**Biaxial strain in the (0001) plane required for a given mean nearest-neighbour distance in Ti2CS (P6_3/mmc)**

Task: find the biaxial strain in the (0001) plane at which Ti2CS (P6_3/mmc) has a mean nearest-neighbour distance of 2.2294 Å (tolerance 0.0020 Å). Calculations are run with PW91 in VASP. The available settings are limited to -2, -1, 0, +1 and +2 %.

At 0 %, 2.2499 Å is obtained. Result so far: too high. It is known that stretching a crystal usually moves its atoms apart. Accordingly, -2 % was run next and gave 2.2291 Å. This is within the tolerance, and the search ends. Interpolation between the runs puts the exact value of 2.2294 Å at about -1.97 %.